# Finding a wanted electron affinity among films with (11-20) faces

The task is to identify, from 8 films with (11-20) faces, a crystal whose electron affinity equals 3.54 eV within 0.04 eV. I proceed candidate by candidate, calculating the electron affinity with vdW-DF-cx in SIESTA. Before these calculations, I relaxed the structures with a different method, r2SCAN.

Earlier calculations provide the band gap of every candidate, and I collect them here.

```
candidate,crystal structure,film,band gap (eV)
Al4SbAs2P(11-20),P3m1,8.2 Å,1.41
Al2GaIn2As5(11-20),R3m,6.2 Å,0.50
GaInP2(11-20),P3m1,6.0 Å,1.10
MgZnSeS(11-20),R3m,8.0 Å,2.81
GaBN2(11-20),P3m1,4.3 Å,1.46
ScAl3N4(11-20),P3m1,8.0 Å,2.54
SiGeSn(11-20),P3m1,"6.2 Å, H-capped",1.42
InP(11-20),wurtzite,4.2 Å,2.01
```

My choice is guided by earlier results for films with (11-20) faces, in which those with a larger band gap mostly show a smaller electron affinity.

The first candidate is GaBN2(11-20), with an electron affinity of 3.72 eV.

Since the value exceeds the target, the next candidate should have a larger band gap. I chose InP(11-20) (2.01 eV) and obtained 3.52 eV.

I stop here, since this crystal meets the target of 3.54 eV.